Screening crystals of two elements for a target minimum direct gap

This search looked for a crystal among 11 crystals of two elements whose minimum direct gap was 5.30 eV to within 0.20 eV. Each candidate was calculated separately with LDA in GPAW. These calculations started from structures that had already been relaxed with r2SCAN+D3(BJ). For each candidate, the mean atomic mass was known beforehand:

```
candidate         mean atomic mass (u)
SnS2 (CdI2 type)                    61
InSe (C2/m)                         97
AlCl3 (C2/m)                        33
P2O3 (Fd-3m)                        22
TeBr4 (I4_1/amd)                    89
PCl5 (P4/nmm)                       35
SiCl3 (C2/m)                        34
SeI (Aea2)                         103
BeS (wurtzite)                      21
AsS (P2_1/c)                        53
SiBr4 (P2_1/c)                      70
```

The choice was guided by earlier results for crystals of two elements: in most of them, a higher mean atomic mass came with a smaller minimum direct gap.

1. The first calculation, for SeI, gave 1.22 eV.
2. The value was too low. The search moved to a lower mean atomic mass with AlCl3 (33 u), which gave 5.22 eV.

The tolerance was met with this crystal, and the search ended.